Selecting one of the crystals of space group I-42m by its maximum zone-centre phonon frequency without LO shift

A maximum zone-centre phonon frequency without LO shift of 337.3 cm⁻¹, within 20.0 cm⁻¹, is sought among 14 crystals of space group I-42m. Candidates are calculated one after another with PBEsol in VASP 6.6.1.

The mean atomic mass is already available for each candidate. It is shown in the table.

| candidate | mean atomic mass (u) |
|---|---|
| MgIn2Se4 | 81.40 |
| Zn3CdO4 | 46.57 |
| GaAl3As4 | 56.29 |
| ZnAl2Se4 | 62.18 |
| Cs3TaO8 | 58.97 |
| K3TaO8 | 35.52 |
| Ga3AlAs4 | 66.98 |
| YTiAl2O6 | 28.67 |
| Rb3TaO8 | 47.11 |
| KTi2BiO6 | 43.98 |
| Zr3HfO8 | 48.35 |
| AlGa3P4 | 45.01 |
| SrMgTi2O6 | 30.37 |
| AlIn3As4 | 83.89 |

In crystals of space group I-42m, the mean atomic mass and the maximum zone-centre phonon frequency without LO shift mostly move in opposite directions, as earlier results show. Those with a higher mean atomic mass thus tend to have a lower maximum zone-centre phonon frequency without LO shift. This guided the search. The first candidate is MgIn2Se4. Its maximum zone-centre phonon frequency without LO shift is 282.7 cm⁻¹. This lies below the target. A lower mean atomic mass is needed. Ga3AlAs4 has 66.98 u and gives 355.1 cm⁻¹. This crystal is the one sought. The search needed two runs in total.